Task: set the biaxial strain in its plane so that the minimum direct gap of Sc2TeSe2 (single layer) is 1.47 eV, within 0.01 eV. Method: PBEsol. Program: the unnamed code. The choice of setting is limited to 0, +1.2, +2.4 and +3.6 %.

The first run, at 0 %, gives 1.35 eV.

The first run used a setting at one end of the range. Its value was too low. Only settings on one side remain. The next run uses +2.4 %. It gives 1.44 eV.

From the last two runs, a straight line puts the target at about +3.2 %. At +3.6 %, the closest setting, the run gives 1.47 eV.

This matches 1.47 eV within the tolerance. The search stops after three runs.